For Si2N2O (Cmc2_1), the question is which biaxial strain in the (001) plane yields a band gap of 4.992 eV, within 0.010 eV. The answer is sought through PBE calculations performed with VASP. Calculations are available only at the following settings: -0.5, 0, +0.5 and +1 %.

The search begins at 0 %, which gives 4.920 eV. Since the value is too low and the direction is not yet known, +1 % is tried next. The result is 4.778 eV. From the last two runs, a linear estimate puts the target at approximately -0.51 %. The nearest setting that can be used is -0.5 %, which gives 4.992 eV. This meets the target within the tolerance. The search concludes after three runs.